# Target effective hole mass in crystals that contain cadmium

We look for an effective hole mass of 0.28 mₑ, within 0.01 mₑ, among 9 crystals that contain cadmium. Each candidate gets its own PBEsol+D3 calculation in GPAW. Before these calculations, the structures had been relaxed with r2SCAN.

The band gap of every candidate has been calculated before. These values appear in the table.

| candidate | band gap (eV) |
|---|---|
| ZnCdSeS (P3m1) | 0.7 |
| Al2GaCd3As3Se3 (Cm) | 0.7 |
| Zn2CdHgS4 (P3m1) | 0.6 |
| Zn5Cd3S8 (P3m1) | 1.1 |
| Cd6TeSe4S (Cm) | 0.3 |
| BeCd4Te3Se2 (Cm) | 0.5 |
| Cd3Se2S (Cmc2_1) | 0.6 |
| MgZnCdTeSe2 (Cmc2_1) | 1.0 |
| Al2CdTe4 (I-4) | 1.6 |

Among crystals that contain cadmium, those with a larger band gap mostly have a larger effective hole mass. We use this trend to choose the next candidate.

We start with Cd6TeSe4S, which gives 0.16 mₑ.

Below target. We move to a larger band gap and calculate ZnCdSeS, at 0.7 eV. This gives 0.29 mₑ.

The result matches the target within the tolerance. The search ends with this crystal after two runs.